## Finding the thickness of a film with (110) faces that gives InAs (zinc blende) a target minimum direct gap

The question here is at which thickness of a film with (110) faces the minimum direct gap of InAs (zinc blende) reaches 0.9 eV, within 0.1 eV, and we answer it with r2SCAN calculations in the unnamed code. The crystal structures used here had been relaxed beforehand with PBE. Because runs can only be done at 6.5, 10.9, 15.3 and 19.6 Å, the question has to be settled at one of these settings.

Starting from 19.6 Å, the result is 0.5 eV.

Since the extreme setting we began with gave a value that was too low, the search could only proceed in one direction. Running 10.9 Å next gave 0.9 eV.

With that, the result sits within the tolerance of the target, and the search closes after two runs.